Calculations with PBEsol+U in Quantum ESPRESSO are used to find, among 12 crystals of space group R3m, a crystal whose minimum direct gap equals 2.40 eV to within 0.08 eV. Only one candidate is calculated at a time. Prior to these calculations, all structures had been relaxed with PBEsol. For all candidates, the mean atomic mass is available beforehand. The values are listed below.

| candidate | mean atomic mass (u) |
|---|---|
| MgAlInO4 | 33 |
| MgTiO3 | 24 |
| BaSrTi2O6 | 42 |
| SrTiO3 | 37 |
| Zn5SeS4 | 53 |
| Zn2Ga2CdO6 | 44 |
| BaTiO3 | 47 |
| PbTiO3 | 61 |
| CaTiO3 | 27 |
| ZnS | 49 |
| ZnAlInO4 | 39 |
| AlInCdO4 | 45 |

Among crystals of space group R3m, earlier results indicate that the minimum direct gap is mostly smaller where the mean atomic mass is higher. This trend was used in selecting candidates. Starting with MgTiO3, a value of 3.20 eV is obtained. As the value exceeds the target, a candidate with a higher mean atomic mass is chosen, namely MgAlInO4 (33 u), which yields 2.80 eV. From a linear estimate, a mean atomic mass of about 42 u is expected to give the target. The calculation is therefore performed for BaSrTi2O6 (42 u), the closest remaining candidate, giving 2.38 eV. This is within the tolerance of the target, 2.40 eV, and this crystal is therefore identified as the one sought. The search ended after three runs.